At which biaxial strain in the (0001) plane does the density of SiSn3O8 (R-3) reach 6.645 g/cm³, within 0.010 g/cm³? Calculations with optB88-vdW in SIESTA answer this. Only the values -1, -0.5, 0, +0.5 and +1 % can be sampled in the calculations.

The search begins at +1 %, which gives 6.548 g/cm³.
The value is too low at this point. We moved to +0.5 %, since stretching a crystal usually lowers its density. The new value is 6.598 g/cm³.
The last two runs, joined by a straight line, point to about +0.03 %. At 0 %, the nearest available setting, the result is 6.649 g/cm³.
This meets the target of 6.645 g/cm³ within the tolerance. The search ends.